Screening crystals that contain antimony for a target effective electron mass

To identify which of 8 crystals that contain antimony has an effective electron mass of 0.261 mₑ, within 0.030 mₑ, candidates are calculated singly with PBE+D3 in VASP. The geometries used here had been relaxed with PBE+D3(BJ). The table lists the band gap of the candidates, as obtained in earlier calculations.

\begin{tabular}{lr}
\hline
candidate & band gap (eV) \\
\hline
BiSb3S4Br4 (Pm) & 1.591 \\
Bi3SbS4Br4 (Pm) & 1.745 \\
MgSbSe3 (R-3) & 0.864 \\
InSb3S6 (R3m) & 0.431 \\
BiSbS2Br2 (Pmn2\_1) & 1.695 \\
Sb3AsO6 (P2\_1) & 2.909 \\
Sb3As5O12 (P1) & 3.227 \\
Sb4Te3S3 (Cm) & 0.517 \\
\hline
\end{tabular}

The choice of candidates follows a trend seen in earlier results for crystals that contain antimony, where a larger band gap mostly goes with a larger effective electron mass.

1. First, BiSb3S4Br4 is calculated. Its effective electron mass is 0.382 mₑ.
2. The value lies above the target, so MgSbSe3, whose band gap is smaller at 0.864 eV, is calculated next. It gives 0.496 mₑ.
3. The result of MgSbSe3 did not follow the working rule and moved away from the target. Other factors besides the band gap are involved, and further candidates are calculated. With the result too high, the search turns to a smaller band gap. InSb3S6, with 0.431 eV, gives 0.228 mₑ.
4. A linear estimate based on the last two results points to a band gap of about 0.484 eV, and Sb4Te3S3, the nearest remaining candidate at 0.517 eV, yields 0.256 mₑ.

This matches the target within the tolerance, so this crystal is the one sought.